Which of 14 films that contain magnesium has a band gap of 3.805 eV, within a tolerance of 0.200 eV? To answer this, the band gap of individual candidates is calculated in turn with r2SCAN in the unnamed code. The mean nearest-neighbour distance of each candidate is known from earlier calculations and is listed in the following table.

```
candidate,crystal structure,film,mean nearest-neighbour distance (Å)
Mg3ZnIn2(010),P-62m,5.0 Å,2.939
Mg2SnS3(10-10),P-3m1,13.1 Å,2.496
MgCN2(11-20),P6_3/mmc,6.5 Å,1.439
Mg2AlAgS4(100),I-42m,5.7 Å,2.274
Mg2Al21Ag5(11-20),–,"10 Å, Mg at the surface",2.746
MgHgS2(010),Cm,6.2 Å,2.423
La2MgMnO6(11-20),R-3,11.0 Å,1.987
MgAl5(010),C2/m,8.8 Å,2.749
MgNbPt2(110),P4/mmm,10.1 Å,2.748
MgO(11-20),wurtzite,13.2 Å,1.943
MgZnSe2(11-20),R3m,8.3 Å,2.437
MgNi2Sn(110),Heusler,8.6 Å,2.568
MgZn2Hg2Te5(100),I-4m2,6.7 Å,2.692
Mg4Zn3O7(001),C2/m,13.4 Å,2.044
```

Earlier results for films that contain magnesium show that those with a larger mean nearest-neighbour distance mostly have a smaller band gap. This tendency guides the choice of candidates here.

The search begins with MgZn2Hg2Te5(100), for which the calculation gives 1.176 eV.

To raise the result, a candidate with a smaller mean nearest-neighbour distance is selected, namely MgO(11-20) (1.943 Å). It yields 3.834 eV.

This crystal is therefore the one that was sought, and the search ends after two runs.